The aim here is to find the biaxial strain in the (0001) plane at which AlN (wurtzite) has a birefringence of 0.0393, within 0.0006, using r2SCAN calculations in the unnamed code. The permitted settings are fixed at -0.75, 0, +0.75 and +1.5 %, and no other values can be requested.

The search begins with a run at -0.75 %. The result is 0.0506. The first run used a setting at the end of the available range, and its result was too high. Only settings on one side therefore remain, and the next to try is 0 %, which gives 0.0467. Drawing a straight line through the two most recent points suggests about +1.42 %. The closest setting that can be used is +1.5 %, yielding 0.0392. The value of 0.0392 at +1.5 % is within tolerance, so the search is complete after three runs.

The table below lists every run described above, in the order in which it was carried out.

| strain (%) | birefringence, extraordinary less ordinary index |
|---|---|
| -0.75 | 0.0506 |
| 0 | 0.0467 |
| 1.5 | 0.0392 |